The task is to find which of 10 crystals that contain nitrogen has a minimum direct gap of 2.350 eV, to within 0.060 eV. The minimum direct gap is calculated for one candidate at a time with optB88-vdW in CP2K. Relaxed structures from r2SCAN+D3(BJ) served as the starting point for these calculations.

The mean atomic mass of each candidate is already known and is listed below.

```
candidate   structure  mean atomic mass (u)
AlGa2N3         P-3m1                    35
AgNO2            Imm2                    38
AlB4As2N3          Cm                    26
HgH4C3NCl2        P-1                    30
AlB2N3          P-3m1                    15
HgH4C3NF2         P-1                    27
GaB3N4           C2/m                    20
HgH4C3Br2N        P-1                    38
HgH4C3I2N         P-1                    46
H3C4S2NO          P-1                    13
```

The selection draws on earlier results for crystals that contain nitrogen, in which a higher mean atomic mass has mostly been accompanied by a larger minimum direct gap.

1. The first candidate is AgNO2, with a minimum direct gap of 1.587 eV.
2. The value falls short of the target. We therefore moved to HgH4C3I2N, whose mean atomic mass is higher at 46 u, and obtained 2.348 eV.

HgH4C3I2N gives 2.348 eV, which satisfies the target. In total, two runs were needed.